Calculations with PBEsol in VASP are used to find, among 9 crystals with the wurtzite structure, a crystal whose c-axis thermal expansion coefficient at 300 K equals 5.23 ×10⁻⁶/K to within 0.40 ×10⁻⁶/K. Only one candidate is calculated at a time.

The Debye temperature of each candidate, known from earlier calculations, is listed in the following table.

```
candidate	elastic Debye temperature (K)
AlN	917
GaN	619
CuI	187
BN	1906
LiI	121
InAs	234
CuBr	184
ZnTe	223
InN	373
```

For crystals with the wurtzite structure, a higher Debye temperature has been found in earlier results to go mostly with a smaller c-axis thermal expansion coefficient at 300 K, and the selection was guided accordingly.

The search is started with InN, which gives 3.65 ×10⁻⁶/K. This result is too low, so a crystal with a lower Debye temperature is taken next: CuI, with a Debye temperature of 187 K. It gives 13.35 ×10⁻⁶/K. From a linear estimate, a Debye temperature of about 343 K is expected to give the target. The calculation is therefore performed for InAs (234 K), the closest remaining candidate, giving 5.22 ×10⁻⁶/K. As this value lies within the tolerance of the target, the search among the crystals was concluded with this candidate.